Our target is a volume per atom of 11.356 Å³ for KTi2BiO6 (Fm-3m), within 0.020 Å³. We vary the pressure and calculate each setting with r2SCAN in the unnamed code. Runs are available at 0, 2, 4, 6 and 8 GPa and at no other setting, so the answer must be one of these.

We start with 0 GPa and obtain 11.786 Å³.

The last value is too high, and pressure lowers the volume per atom. So we step to 4 GPa, where the calculation returns 11.556 Å³.

A linear estimate from the last two runs points to about 7.5 GPa. We run at 8 GPa, the closest setting we have, and get 11.348 Å³.

We are now within the tolerance, so no further run is needed. The search takes three runs in total.